For ZrNbSiGe (Pmmm), we search for the biaxial strain in the (100) plane that gives a strain normal to the plane of 0.93 %, within 0.10 %. Each run uses PBEsol in GPAW. We pick the answer from -1, -0.5, +0.5 and +1 %, because those are the only settings we can run.

Our first run uses +1 % and returns -0.96 %.
The current value is too low. Physics tells us that a crystal that is stretched in a plane usually gets thinner across it. On that basis we pick +0.5 % next and get -0.48 %.
Fitting a straight line to the last two runs puts the target near -0.97 %. We take -1 %, the closest setting, which yields 0.99 %.
With this result inside the tolerance, the search is complete.